HfSn3O8 (P-42m): finding the pressure that gives the wanted volume per atom

We want the pressure that brings the volume per atom of HfSn3O8 (P-42m) to 10.930 Å³, give or take 0.020 Å³. Calculations with SCAN, run in VASP, are used to find it. Runs can only be done at 0, 2, 4 and 6 GPa. Nothing in between is available.

A first calculation at 2 GPa comes out at 11.044 Å³. 4 GPa was chosen next because pressure lowers the volume per atom and the last value was too high. It comes out at 10.929 Å³. This meets the target of 10.930 Å³ to within the tolerance, and the search ends.